# Selecting among crystals of three elements by minimum direct gap

This memo describes a search among 16 crystals of three elements for a crystal whose minimum direct gap is 3.48 eV, within 0.10 eV. Each candidate is calculated in turn with G0W0@LDA in ABINIT 10.8.3. The crystal structures had been relaxed with PBE+D3(BJ) before these calculations were run. Below is a table of the candidates and their known mean atomic mass.

| candidate | mean atomic mass (u) |
|---|---|
| MgHgCl4 (P-4m2) | 61 |
| AlCuF4 (Cmmm) | 28 |
| MgGeO3 (P4mm) | 29 |
| ZrSnS4 (P-3m1) | 56 |
| WMoSe4 (P-6m2) | 99 |
| BiTeCl (P6_3mc) | 124 |
| AlBN2 (P-6m2) | 16 |
| CaH2O2 (P-3m1) | 15 |
| MoSeS (P-3m1) | 69 |
| ZrPtS4 (P3m1) | 69 |
| PtSnS4 (P3m1) | 74 |
| HfPI (P3m1) | 112 |
| LiAlBr4 (P-4m2) | 59 |
| LiAsBr4 (C2/m) | 67 |
| Sn2Se3S (Pm) | 84 |
| HfSeS (P3m1) | 97 |

For crystals of three elements, earlier results indicate that the minimum direct gap is mostly smaller where the mean atomic mass is higher. The choice of candidates follows this trend. First, MgHgCl4 is calculated, giving 4.17 eV. This is too high, so the next candidate has a higher mean atomic mass: PtSnS4, whose mean atomic mass is 74 u. It gives 2.09 eV. A linear estimate puts the target at a mean atomic mass of about 65 u. Of the remaining crystals, LiAsBr4 comes closest with 67 u, and its calculation gives 3.52 eV. With this result, the search for a crystal near 3.48 eV is complete.